## Finding a crystal with a specified density among crystals that contain iron

This search looks for a density of 8.2 g/cm³, within 0.3 g/cm³, among 16 crystals that contain iron. Each candidate is calculated in turn with PBE in GPAW. The mean atomic mass is already known for every candidate, as listed below.

```
candidate  structure  mean atomic mass (u)
YFeNi4Se8      F-43m                  72.2
GaFe6Pt       P4/mmm                  75.0
FeAg3          Fm-3m                  94.9
FeCoSiGe        P4mm                  53.9
FeCl2         rutile                  42.2
FePt         WC type                 125.5
YFeNi4C8       F-43m                  34.0
V2CrFe        P4/mmm                  52.4
Mn3Fe5         Im-3m                  55.5
FeSe2           Pnnm                  71.3
Li6FeCl8       Fm-3m                  25.4
FeCo2SnC      P4/mmm                  60.9
AlFe       CsCl type                  41.4
FeMo       CsCl type                  75.9
Fe3CoB4           Pm                  33.7
Fe2GeP         P-6m2                  53.8
```

Among crystals that contain iron, those with a higher mean atomic mass mostly have a higher density, according to earlier results. The search uses this trend.

GaFe6Pt is calculated first. The result is 9.9 g/cm³.

This exceeds the target. The next candidate has a lower mean atomic mass. We choose FeCo2SnC, with 60.9 u, which yields 8.8 g/cm³.

A straight line through the last two results puts the target at a mean atomic mass of about 53.2 u. Among the remaining candidates, Fe2GeP comes nearest, at 53.8 u. It gives 6.9 g/cm³.

Fitting a straight line to the last two results gives a mean atomic mass of about 58.7 u. Of the candidates left, Mn3Fe5 lies closest with 55.5 u. The calculation returns 8.2 g/cm³.

The search is complete after four runs, as this crystal meets the target within the tolerance.